# Finding the pressure that gives AgInTe2 (I-42d) the minimum direct gap we want

So, for AgInTe2 (I-42d): which pressure brings its minimum direct gap to 1.08 eV, to within 0.01 eV? We'll work it out with HSE06, using the unnamed code. The runs are limited to 0, 0.5, 1, 1.5 and 2 GPa, with nothing in between.

At 0 GPa, the result is 0.98 eV.

Too low on the first try, and that was at the end of the range, so there is nothing further in that direction. We go to 1 GPa, which comes out at 1.04 eV.

A linear estimate based on the last two runs says about 1.67 GPa. The nearest setting we have is 1.5 GPa, giving 1.06 eV.

From a straight line through the last two runs, the target should be around 2.00 GPa. We run at 2 GPa, the nearest available setting, and get 1.09 eV.

This result meets the target within the tolerance, and with four runs made, we're finished.